## Finding the pressure at which Al6Cu2Ir (P2/m) reaches a target mean nearest-neighbour distance

For Al6Cu2Ir (P2/m), we look for the pressure that brings the mean nearest-neighbour distance to 2.4302 Å, within 0.0040 Å. The runs are done with r2SCAN in VASP 6.6.1. Runs can only be done at 0, 4, 8, 12 and 16 GPa. Nothing in between is available.

We start at 0 GPa and obtain 2.5000 Å. The value so far is too high. Since pressure usually brings the atoms closer together, the next run moves to 4 GPa, which gives 2.4736 Å.

A straight line through the last two runs reaches the target at about 10.6 GPa. The nearest available setting is 12 GPa, which gives 2.4293 Å. That is close enough to the target of 2.4302 Å, so the search stops here after three runs.